### Search over pressure for a chosen mean nearest-neighbour distance of ZrHfN2 (P4/mmm)

At which pressure does the mean nearest-neighbour distance of ZrHfN2 (P4/mmm) come to 2.2521 Å, within 0.0010 Å? Calculations with PBE in CP2K 2026.2 answer this. No values are stored for settings other than 0, 3, 6 and 9 GPa.

The search opens with a run at 0 GPa, which gives 2.2763 Å. It is known that pressure usually brings the atoms closer together. With the current value too high, the next setting is 6 GPa, and it gives 2.2598 Å. Drawing a straight line through the last two results puts the target near 8.8 GPa. The closest setting on offer, 9 GPa, gives 2.2521 Å. Since this lies within the tolerance of the target, no further runs are needed.